In this section, 8 crystals of two elements were searched for one with a minimum direct gap of 3.6 eV to within 0.1 eV. The runs were made one after another with HSEsol in VASP. Relaxation of the crystal structures had been carried out earlier, with HSE06+D3. For every candidate, the mean atomic mass had been known beforehand. The values are given below.

\begin{tabular}{lrr}
\hline
candidate & structure & mean atomic mass (u) \\
\hline
HgF & I4/mmm & 109.79 \\
ZrSe2 & R-3m & 83.06 \\
HgBr & I4/mmm & 140.25 \\
HgI & I4/mmm & 163.75 \\
AuCl3 & P2\_1/c & 75.83 \\
MoS2 & P6\_3/mmc & 53.36 \\
HgCl & I4/mmm & 118.02 \\
SbS2 & C2/m & 61.96 \\
\hline
\end{tabular}

In choosing among the candidates, use was made of earlier results for crystals of two elements: those with a higher mean atomic mass had mostly shown a larger minimum direct gap.

The first candidate was AuCl3, whose minimum direct gap came out at 2.6 eV. As the value was below the target, HgCl was calculated next, having a higher mean atomic mass, 118.02 u. It gave 4.1 eV. A linear estimate from the last two results placed the target near a mean atomic mass of 103.96 u. The closest remaining candidate was HgF, with 109.79 u, which gave 3.6 eV. The crystal examined last was accordingly the one being looked for.